Calculations with PBEsol in VASP are used to track down the pressure at which the change in volume per atom of CaRh2 (cubic Laves) comes to -3.187 %, allowing a margin of 0.200 %. Runs are available at 2.5, 5, 7.5 and 10 GPa and at no other settings.

The search begins at 10 GPa, where the result is -5.926 %. The search began at the edge of the range, where the result turned out too low. That narrowed the options to settings on one side only, and the following run, with 5 GPa, gives -3.214 %. That is within the tolerance, so the search ends there, after two runs.